We search among 12 sheets that contain hydrogen for one with an ionisation energy of 5.5 eV within 0.1 eV, computing one candidate after the other with r2SCAN+D3(BJ) in VASP.

The table below lists the band gap for each candidate, taken from earlier calculations.

| candidate | form | band gap (eV) |
|---|---|---|
| CdH2O2 | 4 layers | 2.396 |
| Mg2H2O3 | single layer | 3.394 |
| AlHO2 | 5 layers | 5.210 |
| LiHO | single layer | 4.706 |
| ZnCdH4O4 | 2 layers | 2.737 |
| MgAl2H8 | 3 layers | 5.283 |
| MgH2O2 | 2 layers | 4.089 |
| SiH | 3 layers | 2.339 |
| MgCdH4O4 | single layer | 3.211 |
| ScHO2 | 2 layers | 4.908 |
| SnH4N2F2 | single layer | 4.333 |
| CaH2O2 | single layer | 4.455 |

To choose candidates, we use a trend from earlier results: among sheets that contain hydrogen, a larger band gap mostly comes with a higher ionisation energy. First we compute SiH and find an ionisation energy of 5.3 eV. The result falls short of the target. Next comes CdH2O2, whose band gap is larger at 2.396 eV, and it yields 4.5 eV. CdH2O2 goes against the rule of thumb and moves away from the target. The band gap alone does not decide, and we go on. Since the value is too low, we choose Mg2H2O3, with a larger band gap of 3.394 eV, and obtain 4.0 eV. With Mg2H2O3, the value moves the wrong way, which shows that the band gap is not the only factor. We keep searching. We need a larger band gap and take ScHO2, with 4.908 eV. It returns 5.6 eV. That matches the target 5.5 eV within the tolerance, and the search stops at this crystal after four runs.